Search for the biaxial strain in the (0001) plane at which GaN (wurtzite) reaches a given density

Task: find the biaxial strain in the (0001) plane at which the density of GaN (wurtzite) reaches 5.92 g/cm³, within 0.02 g/cm³. Each run calculates the density with PET-MAD-S 1.6 in UPET. Each run must use one of the following settings: -2, -1, 0, +1 and +2 %.

The first run, at −2 %, gives 6.30 g/cm³.

It is known that stretching a crystal usually lowers its density. As the value so far is too high, −1 % is chosen next and yields 6.21 g/cm³.

Drawing a straight line through the last two runs puts the target at about +2.2 %. The run at +2 %, nearest to it, gives 5.93 g/cm³.

That is close enough to 5.92 g/cm³, and no further runs are made.